The aim is to find the pressure at which the Poisson's ratio of LiBr (rock salt) reaches 0.2283, to within 0.0020. Calculations with PBEsol in VASP are used for this. Runs can be performed only at 0, 5, 10 and 15 GPa.

The search starts at 5 GPa, which gives 0.2528. Too high, but a single run cannot show which way to go. A second run at 15 GPa gives 0.2733. The last step increased the distance from the target. A run at 0 GPa, on the other side, gives 0.2295. This is within the tolerance, so the search ends.

All runs described above are listed below in the order in which they were carried out.

| pressure (GPa) | Poisson's ratio |
|---|---|
| 5 | 0.2528 |
| 15 | 0.2733 |
| 0 | 0.2295 |